On the choice of biaxial strain in the (001) plane that gives FeNiN (P4/mmm) a desired maximum atomic spin moment

This section follows a search for the biaxial strain in the (001) plane that gives FeNiN (P4/mmm) a maximum atomic spin moment of 2.897 μB, within 0.004 μB, the maximum atomic spin moment being calculated with r2SCAN in VASP. All structures had first been relaxed with PBE, and the present calculations were carried out on these relaxed structures. At our disposal are runs at the settings 0, +0.5, +1 and +1.5 % and at no others, and it is within this set that the answer has to be found.

The search opens with a run at 0 %, which gives 2.838 μB. The search began at an end of the available settings, where the result proved too low. With every remaining option on the opposite side, the natural next step was +1 %, and it produced 2.899 μB. This lies within the tolerance, and the search ends here. If one interpolates between the runs, the value of exactly 2.897 μB corresponds to about +0.967 %.